Calculations with r2SCAN in VASP are used to find out at which pressure the lattice parameter c of InPd2Ge (C222) equals 5.21 Å, within 0.01 Å. Only the following settings are available for runs: 0, 2.5, 5, 7.5 and 10 GPa.

The run at 0 GPa comes first and gives 5.35 Å.
The value so far is too high. Since pressure usually shortens the lattice parameters, the next setting should be 2.5 GPa. The run at 2.5 GPa gives 5.31 Å.
Still short of the target, we go on in the same direction to 5 GPa, which yields 5.27 Å.
The change was in the right direction but too small. Going further, to 7.5 GPa, we find 5.24 Å.
A straight line through the last two runs reaches the target at about 10.0 GPa. The nearest available setting is 10 GPa, which gives 5.21 Å.
That is within the tolerance, and the search is complete.